Among 16 crystals of space group P3m1 that contain sulfur, one is sought whose maximum zone-centre phonon frequency without LO shift equals 262.95 cm⁻¹, to within 5.00 cm⁻¹. Candidates are calculated one after another with LDA, using CP2K.

The table below lists the volume per atom of every candidate, taken from earlier calculations.

```
candidate,volume per atom (Å³)
Zn4TeSeS2,21.534
ZnCdHgS3,22.515
Cd2TeS,28.785
TiSeS,18.787
Cd3SeS2,25.409
Al4TeSeS2,23.764
Ge2SnS3,20.305
InAgS2,23.550
Zn2CdHgS4,21.473
Ti2Se3S,19.409
Hg3SeS2,25.874
In4TeSe2S,28.831
Ge2Se3S,20.890
Cd4TeSeS2,27.340
Hg2PbTe2S,33.083
Sn4Se3S5,22.757
```

The choice of candidates rests on earlier findings for crystals of space group P3m1 that contain sulfur, according to which their volumes per atom and maximum zone-centre phonon frequencies without LO shift mostly vary in opposite directions. The initial candidate, In4TeSe2S, gives a value of 252.20 cm⁻¹. Because this value is below the target, the next calculation concerns Cd2TeS, whose volume per atom is smaller, at 28.785 Å³. It returns 265.75 cm⁻¹. Accordingly, this is the crystal sought, and no further candidates need to be examined.